There are 10 crystals of space group P3m1 to choose from, and the target is a shear modulus of 13.9 GPa, within 2.0 GPa. Each candidate gets its own PBEsol calculation in VASP 6.6.1. For every candidate, the mean nearest-neighbour distance is known from previous calculations:

| candidate | mean nearest-neighbour distance (Å) |
|---|---|
| Mg3CdO4 | 1.995 |
| Ta2VMoC2 | 2.112 |
| GaIn2SbP2 | 2.507 |
| Al3NiCuRu | 2.509 |
| NaAg2IBr2 | 2.888 |
| ZnBeTe2 | 2.487 |
| Ga6Sb2AsP3 | 2.417 |
| CuInS2 | 2.326 |
| MgCdHgSe3 | 2.610 |
| Co2NiMo2Si4 | 2.313 |

A useful pattern holds for crystals of space group P3m1 in earlier results: a larger mean nearest-neighbour distance mostly comes with a lower shear modulus.

To begin, ZnBeTe2 is calculated. Its shear modulus is 29.7 GPa. Above the target, then. Next in line is MgCdHgSe3, chosen for its larger mean nearest-neighbour distance of 2.610 Å, and it gives 14.7 GPa. This is the crystal the search was looking for, found after two runs.